We screen 15 crystals that contain aluminium for a bulk modulus of 154.5 GPa, with a tolerance of 5.0 GPa. Each calculation uses PET-OMAD-S in UPET 0.3.1 and treats a single candidate.

For each candidate, the formation energy is known from previous calculations. These values are shown below.

```
candidate,formation energy (eV/atom)
Ti4AlInN2 (P-6m2),-1.27
TiTaVAl5 (P4/mmm),-0.29
Al3Ga3SbN5 (Cm),-0.56
Al2CdTe4 (I-4),-0.40
Y2AlInN4 (P2/m),-1.11
AlIn2N3 (P3m1),-0.41
Al3SbAs2 (Imm2),-0.31
AlGa2In5P8 (Pm),-0.28
AlSb (wurtzite),-0.11
AlIn3Sb2N2 (Pmm2),0.05
Y2Al2SiGe (Amm2),-0.70
YAl2Ga3N6 (Cm),-0.98
Al5InP6 (Cm),-0.50
Al2Ga2Sb3As (Fmm2),-0.17
Zr4AlCdC2 (P-6m2),-0.67
```

Earlier results for crystals that contain aluminium show that a higher formation energy mostly goes with a lower bulk modulus. This trend guides the choice of candidates.

Our first candidate, Al2Ga2Sb3As, yields 54.0 GPa. The result is too low. We therefore pick a crystal with a lower formation energy: YAl2Ga3N6, at -0.98 eV/atom. It gives 166.9 GPa. The value lies above the target, so we move to a higher formation energy. Y2Al2SiGe has -0.70 eV/atom and gives 85.6 GPa. A total of three runs did not yield the wanted crystal. The search rule, together with these results, points to a formation energy between -0.98 eV/atom and -0.70 eV/atom. None of the untried candidates has a formation energy within these bounds. The result closest to the target was that of YAl2Ga3N6, at 166.9 GPa.